The question here is the biaxial strain in the (111) plane at which the maximum zone-centre phonon frequency without LO shift of Al3In (Cu3Au type) comes to 241.3 cm⁻¹, within 0.6 cm⁻¹. It is answered by calculations with PBE in VASP. Calculations can be done at -1.5, -0.75, 0, +0.75 and +1.5 % and at no other setting.

A first calculation at +1.5 % yields 235.1 cm⁻¹.

A value that is too low at the outermost setting leaves a single direction open. The search therefore continues with 0 % and obtains 236.7 cm⁻¹.

Since the last step fell short, the next run goes further, to −1.5 %, and gives 247.7 cm⁻¹.

A straight line through the last two runs reaches the target at about −0.63 %. The nearest setting available is −0.75 %, which gives 241.0 cm⁻¹.

The run at −0.75 % gives 241.0 cm⁻¹, which meets the target. The search took four runs.